## Adjusting the biaxial strain in the (001) plane to set the volume per atom of Al2Cu (antifluorite)

Calculations with r2SCAN+D4 in VASP were made to find at which biaxial strain in the (001) plane the volume per atom of Al2Cu (antifluorite) would come to 14.981 Å³, with a tolerance of 0.030 Å³. Calculations could be performed at -3, -2, -1 and 0 %, and at these settings alone.

A first run was made at 0 %. It gave 15.526 Å³.

The current result was too high. As stretching a crystal usually gives it more volume, the setting was moved to -2 %, where the value came out at 15.163 Å³.

A straight line through the two most recent runs met the target at roughly -3.0 %. Since -3 % was the nearest available setting, it was taken next. It gave 14.994 Å³.

With this value inside the tolerance, the search was complete after three runs.

The following table gathers all the runs in the order in which they were made.

```
strain (%)  volume per atom (Å³)
0                         15.526
-2                        15.163
-3                        14.994
```